Which biaxial strain in the (010) plane gives CrB4 (Immm) the volume per atom we want?

The task is to find the biaxial strain in the (010) plane at which CrB4 (Immm) has a volume per atom of 7.618 Å³, within 0.030 Å³. I use PBEsol in GPAW 26.7.0 for the calculations. Runs are available at 0, +1, +2 and +3 % and at no other setting.

My first run, at 0 %, gives 7.292 Å³.

The value so far is too low. Since stretching a crystal usually gives it more volume, I know which side to search on, and I try +2 % next. It gives 7.539 Å³.

I fit a straight line to the last two runs and read off about +2.6 %. The run at +3 %, the nearest available setting, gives 7.665 Å³.

The target of 7.618 Å³ falls between the results of the neighbouring settings +2 % and +3 %, and neither lies within the tolerance. So I end without a match and note +3 % as the closest, with 7.665 Å³. Drawing a straight line between the two results, I estimate about +2.6 %.